I searched for the pressure that gives Re3B (Cmcm) a change in volume per atom of -2.9 %, accepting a deviation of 0.3 %. All runs used PET-MAD-S 1.6 with UPET. It should be said that the calculations are restricted to 5, 10, 15 and 20 GPa.

At 10 GPa, the calculation gives -3.5 %. This falls short of the target. To find out which direction raises it, a second run at 15 GPa was made, giving -5.0 %. Reversing the direction, the calculation at 5 GPa yielded -1.8 %. This concludes the search without success. The results for 5 GPa and 10 GPa lie on either side of the target of -2.9 %, and no setting exists between them, but both miss the tolerance. Closest is 10 GPa, which gives -3.5 %. Linear interpolation puts the target at approximately 8.2 GPa.